# The volume per atom of Cs2AgBiBr6 (Fm-3m) as a function of biaxial strain in the plane normal to [001]: locating a target value

The question is at which biaxial strain in the plane normal to [001] the volume per atom of Cs2AgBiBr6 (Fm-3m) reaches 34.03 Å³, within 0.06 Å³. We answer it with PBEsol calculations in the unnamed plane-wave code. Keep in mind that calculations are possible at -3, -2.25, -1.5, -0.75 and 0 % and at no other settings.

The first run, at -3 %, gives 33.73 Å³. Known from physics: stretching a crystal usually gives it more volume. With the current value too low, the search moves to -2.25 % and obtains 34.04 Å³. The result is within the tolerance, which completes the search. In total we made two runs.